For SnO (P4/nmm), which uniaxial strain along x gives an energy above the undeformed crystal of 1.8 meV/atom, to within 0.2 meV/atom? Calculations with PBEsol, run in the unnamed code, will tell us. Calculations can only be run at the following settings: +0.6, +1.2, +1.8, +2.4 and +3 %.

The first calculation is made at +3 % and gives 4.5 meV/atom.

At this stage the value is too high. We know that the energy rises as the crystal is deformed further, so we move to +1.8 % and obtain 1.7 meV/atom.

This is within the tolerance, so the search stops here.